A density of 7.239 g/cm³ is wanted, within 0.200 g/cm³. The candidates are 10 crystals that contain carbon. Each is calculated in turn, with PBE+D3(BJ) in the unnamed code.

Known values of mean atomic mass are given for all candidates in the following table.

```
candidate            mean atomic mass (u)
Zr2C (P4/nmm)                          65
C3N (P3m1)                             13
MgH14C2S2N2O10 (P1)                    10
C4F (R-3m)                             13
Cr2AlC (P6_3/mmc)                      36
PCS4 (I4/mmm)                          29
HC8 (P2)                               11
C3N (P2/m)                             13
CS2 (P4/mmm)                           25
W2C (CdI2 type)                       127
```

For crystals that contain carbon, earlier results indicate that mean atomic mass and density mostly rise together. The candidates are chosen with this in mind.

For Cr2AlC, taken first, a density of 5.506 g/cm³ is found.

The value is too low. The next candidate, Zr2C, has a higher mean atomic mass (65 u). For it, 7.195 g/cm³ is obtained.

With this crystal, the search is complete after two runs.